At which pressure does the change in volume per atom of TaSbO5 (I4mm) come to −12.214 %, within a tolerance of 0.600 %? To answer this, a series of PBEsol calculations was run in CP2K. Calculations are available only at 5, 10, 15 and 20 GPa, so the answer can be given only in terms of these settings.

The first run, at 5 GPa, gives −4.281 %.

The opening run used a setting at the limit of the range, and its value turned out to be too high. This left only one side of the range open, so the search moved on to 10 GPa, where the value was −8.316 %.

A linear estimate from the two latest runs gives about 14.8 GPa for the target, and the nearest available setting, 15 GPa, produces −12.476 %.

This falls within the tolerance around the target of −12.214 %, so the search closes after three runs.